### A target volume per atom among crystals that contain nickel

Among 16 crystals that contain nickel, we look for one with a volume per atom of 20.5 Å³, within 0.5 Å³. Each candidate is calculated in turn, using MACE-MPA-0 in MACE 0.3.16. As a guide, the following table lists the mean atomic mass of each candidate, which is known beforehand.

| candidate | structure | mean atomic mass (u) |
|---|---|---|
| FeCoNi2 | R3m | 58.0 |
| Zr2V3Ni | R-3m | 65.7 |
| ZrNiF6 | Fm-3m | 33.0 |
| NiPd2Sn4 | Cm | 106.6 |
| KNi2Se2 | I4/mmm | 62.9 |
| NiCu2 | Immm | 61.9 |
| YNiC2 | Amm2 | 42.9 |
| In3NiPd | P3m1 | 101.9 |
| CoNi2O4 | spinel | 34.3 |
| FeCoNi2B4 | Pmm2 | 34.4 |
| CoNiC2 | P4/mmm | 35.4 |
| Mn2CoNiSb2 | R3m | 78.5 |
| AlNiCu2 | P3m1 | 53.2 |
| Ni2Pd3PtSi3 | Amm2 | 79.6 |
| NiCuAgSn | R3m | 87.2 |
| Ni3Te4 | C2/m | 98.1 |

For crystals that contain nickel, previous results suggest that the volume per atom is mostly larger where the mean atomic mass is higher. The choice is guided by this.

We calculate Mn2CoNiSb2 first and obtain 17.0 Å³. Too low. The next candidate, Ni3Te4, has a higher mean atomic mass (98.1 u) and gives 20.8 Å³. Since the result lies within the tolerance, this is the crystal sought and no further candidates need checking.